For Pd2Si (P-62m), the biaxial strain in the (0001) plane is varied until the mean nearest-neighbour distance reaches 2.39 Å within 0.01 Å, with each run calculated by LDA in VASP 6.6.1. At settings other than -3, -2, -1 and 0 %, no runs could be done.

Starting at 0 % gives a value of 2.44 Å. Up to this point the value was too high. It is known that stretching a crystal usually moves its atoms apart, so the search moved to −1 % and obtained 2.43 Å. This moved toward the target without reaching it, so we go further to −2 %, which gives 2.41 Å. From a straight line through the last two runs, the target should be reached near −3.0 %. The run at −3 %, the nearest available setting, gives 2.39 Å. The difference from the target is within the tolerance, and the search was complete after four runs.